This search uses PBEsol in VASP to find out at which pressure the lattice parameter a of LuYSi2O7 (C2) comes to 6.761 Å, within 0.002 Å. For this, the options are 0, 1.5, 3, 4.5 and 6 GPa, with nothing outside that list.

At 0 GPa, the first result is 6.802 Å. The value so far is too high. Since pressure usually shortens the lattice parameters, the next run uses 1.5 GPa, which gives 6.789 Å.

A straight line through the last two runs reaches the target at about 4.7 GPa. The nearest available setting is 4.5 GPa, which gives 6.768 Å. The last two runs, joined by a straight line, suggest about 5.5 GPa. At 6 GPa, the nearest setting on offer, the result is 6.760 Å. That is within tolerance of the target, so the search stops here after four runs.

Here are all the runs from above, in the order they were carried out.

| pressure (GPa) | a (Å) |
|---|---|
| 0 | 6.802 |
| 1.5 | 6.789 |
| 4.5 | 6.768 |
| 6 | 6.760 |